Among 12 crystals that contain tantalum, one with a Debye temperature of 303.3 K is sought. The tolerance is 10.0 K. Candidates are calculated one after the other with MACE-MPA-0 in MACE. Each candidate already has a calculated volume per atom. The values are as follows.

```
candidate           volume per atom (Å³)
TaNbN (P3m1)                        13.4
TaNb3C4 (Imm2)                      11.8
Ta5Nb (P-3m1)                       18.3
Ti2TaNbO8 (Pmmm)                    11.5
Li2TaBiN4 (C2/m)                    11.9
Ta3Nb3Zn4 (Amm2)                    16.7
Sr2ScTaO6 (P4/mmm)                  13.7
TaPb2BiO6 (Pmna)                    15.7
TaNb2SbO10 (Pm)                     14.4
TaRu2W (Pmmm)                       15.6
Y2TaAsO8 (Cm)                       12.5
TaNbN (P31m)                        13.7
```

Earlier results cover crystals that contain tantalum. In them, a lower Debye temperature usually accompanies a larger volume per atom. That trend guides which candidate comes next. A first calculation for TaNb3C4 gives 452.3 K. The result is too high. Next comes TaNb2SbO10, with a larger volume per atom of 14.4 Å³. Its value is 466.1 K. The value for TaNb2SbO10 lies further off than before. Other things besides the volume per atom matter. The search proceeds. We are above the target, so we go to Ta3Nb3Zn4, whose volume per atom is larger at 16.7 Å³. This gives 271.6 K. The last two results suggest, on a straight line, a volume per atom of about 16.3 Å³. The nearest candidate still open is TaPb2BiO6 (15.7 Å³). Its result is 276.8 K. Too low. The next pick is TaRu2W, whose volume per atom is smaller, at 15.6 Å³. The result is 299.9 K. This crystal is the one sought. The search ends.